### Finding the biaxial strain in the (0001) plane that gives GeO2 (P3_121) the wanted volume per atom

We're searching for the biaxial strain in the (0001) plane that gives GeO2 (P3_121) a volume per atom of 13.877 Å³, plus or minus 0.040 Å³, by running PET-MAD-S 1.6+D3(BJ) in UPET at several settings. Runs exist for -1.2, 0, +1.2 and +2.4 %. Those are the only settings we can pick from.

We start at +1.2 % and get 13.648 Å³. The value so far is too low. We know that stretching a crystal usually gives it more volume, so the next setting should lie on the side that corrects this. That points to +2.4 %, which gives 13.899 Å³. Since this is within the tolerance of the target value, there is no need for another run. If we interpolate between the runs, exactly 13.877 Å³ would come at about +2.29 %.